Search over biaxial strain in the (0001) plane for a wanted volume per atom in CrFe3Co2O8 (R-3m)

Search over biaxial strain in the (0001) plane for CrFe3Co2O8 (R-3m), target volume per atom 10.18 Å³ within 0.02 Å³, using PBE in VASP. Runs are possible only at -1.5, -0.75, 0, +0.75 and +1.5 %.

Start at 0 %, giving 10.36 Å³. Value too high. Because stretching a crystal usually gives it more volume, the search moves to −0.75 %. Result: 10.27 Å³.

By a linear estimate the target lies at about −1.50 %. Next run at −1.5 %, the nearest setting: 10.18 Å³. The target of 10.18 Å³ is met within tolerance, so the search stops here.